**Search over pressure for a target volume per atom of Mg2AsTe2 (P6_3/mmc)**

The pressure is sought at which the volume per atom of Mg2AsTe2 (P6_3/mmc) comes to 24.636 Å³, to within 0.100 Å³. Runs use TPSS with VASP 6.6.1. The answer is limited to the computed settings, which are 0, 1.5, 3 and 6 GPa.

At 6 GPa, the starting point, the result is 22.896 Å³. So far the value is too low. It is known that pressure lowers the volume per atom. Accordingly 1.5 GPa is tried next and yields 24.625 Å³. The result lies within the tolerance, and the search stops here.